Suppose we want the maximum zone-centre phonon frequency without LO shift of InS (single layer) to be 298.9 cm⁻¹, within 1.0 cm⁻¹. At which biaxial strain in its plane does this happen? We find out through calculations with PBEsol, run in VASP. Only -1.5, -0.75, 0, +0.75 and +1.5 % are available as settings for the runs, and any answer must be chosen from among them.

Our first calculation, at +0.75 %, yields 285.6 cm⁻¹. This is too low, but from a single run we cannot yet tell which way to go, so we make a second run at +1.5 %. It gives 280.8 cm⁻¹. From a linear estimate based on the latest two runs, the target should be reached at about -1.33 %. We choose -1.5 % as the nearest setting and obtain 300.6 cm⁻¹.

With the target enclosed by the results at -1.5 % and +0.75 %, we calculate at 0 % in between and obtain 290.7 cm⁻¹. Because the target is somewhere between the values at -1.5 % and 0 %, the next step is -0.75 %, which yields 295.8 cm⁻¹. No setting hits the target 298.9 cm⁻¹ within the tolerance. It lies between the results for -1.5 % and -0.75 %, two neighbouring settings, and -1.5 % is the nearer of them, with 300.6 cm⁻¹. A straight line between those two results would meet the target at about -1.23 %.

The following table sums up each run discussed so far, starting with the earliest.

| strain (%) | max. phonon at Γ, no LO shift (cm⁻¹) |
|---|---|
| 0.75 | 285.6 |
| 1.5 | 280.8 |
| -1.5 | 300.6 |
| 0 | 290.7 |
| -0.75 | 295.8 |